Finding the biaxial strain in the (0001) plane at which SiGe7Sn4 (P3m1) reached a chosen in-plane stress

This search looked for the biaxial strain in the (0001) plane that gave SiGe7Sn4 (P3m1) an in-plane stress of 0.947 GPa, within 0.200 GPa. The in-plane stress was calculated with PET-OMAD-S, using UPET 0.3.1. Because runs were possible at -1.6, -0.8, +0.8 and +1.6 % only, the search was restricted to this set of settings.

I started at −0.8 %, which gave −0.825 GPa.

At this point the value was too low. From physics, more stretching needs more tensile stress. Following this, +0.8 % was run next and gave 0.829 GPa.

The result was within the tolerance, and the search ended here after two runs.